## The work function of films that contain tellurium and the search for a prescribed value

It is asked which of 9 films that contain tellurium has a work function of 4.961 eV, within 0.080 eV. The work function is calculated with r2SCAN in the unnamed code for one candidate at a time. The mean nearest-neighbour distance of each candidate is known from earlier calculations and is listed in the table below.

| candidate | crystal structure | film | mean nearest-neighbour distance (Å) |
|---|---|---|---|
| In3SbTe2(100) | Immm | 6.5 Å | 2.9680 |
| PdTe2(001) | Pa-3 | 16.7 Å | 2.7294 |
| BaMo3Te3(0001) | P6_3/m | 9.1 Å | 2.8000 |
| LaScTe(100) | P4/nmm | 6.7 Å | 3.1192 |
| Pd2Te3(11-20) | R-3 | 10.6 Å | 2.6711 |
| YbTe(001) | rock salt | 12.5 Å | 3.0973 |
| LaBiTe2O(110) | P4/nmm | 6.4 Å | 2.6840 |
| GeSb2Te4(10-11) | R-3m | 3.8 Å | 2.9039 |
| Cd2TeSe(110) | – | 8 Å, Te at the surface | 2.7906 |

Earlier results for films that contain tellurium show that those with a larger mean nearest-neighbour distance mostly have a smaller work function. This is used to guide the choice of candidates.

The first candidate is YbTe(001), for which a work function of 2.913 eV is obtained. The value is too low. The next candidate is therefore LaBiTe2O(110), whose mean nearest-neighbour distance is smaller, at 2.6840 Å, and for which 3.522 eV is obtained. A crystal with a smaller mean nearest-neighbour distance is needed because the last value is too low. The choice falls on Pd2Te3(11-20) (mean nearest-neighbour distance 2.6711 Å), which gives 5.035 eV. The result lies within the tolerance of the target, so this is the crystal that was looked for, and the search is concluded after three runs.